Suppose a maximum atomic spin moment of 2.58 μB is required, within 0.20 μB. Which of 11 crystals that contain zinc provides it? We calculate candidates one at a time, using FLEUR with LDA (VWN). These values were computed on structures relaxed beforehand with PBEsol.

The density of states near the Fermi level of each candidate is known from earlier calculations and is listed in the table below.

| candidate | DOS within 0.2 eV of the Fermi level (states/eV per atom) |
|---|---|
| MnZn3 (Cu3Au type) | 0.556 |
| EuZnGe (Immm) | 1.283 |
| GdZn (CsCl type) | 1.032 |
| LaMnZn2 (P4/mmm) | 0.813 |
| MnZn (CsCl type) | 0.605 |
| EuZnSi (Immm) | 1.311 |
| Zn2CoAu (P4/mmm) | 0.484 |
| MnZn2Au (P4/mmm) | 0.463 |
| ZnCo3NiCu3 (P-6m2) | 0.871 |
| EuZnSn (Immm) | 0.973 |
| Zn2CrAu (P4/mmm) | 0.532 |

Among crystals that contain zinc, earlier results show that the maximum atomic spin moment is mostly larger where the density of states near the Fermi level is higher. This rule guides the search.

Starting with GdZn, the calculation gives a maximum atomic spin moment of 7.09 μB. To bring the value down, MnZn2Au is calculated (density of states near the Fermi level 0.463 states/eV per atom, lower): 2.67 μB. Here we have found the crystal in question, and no further run is needed.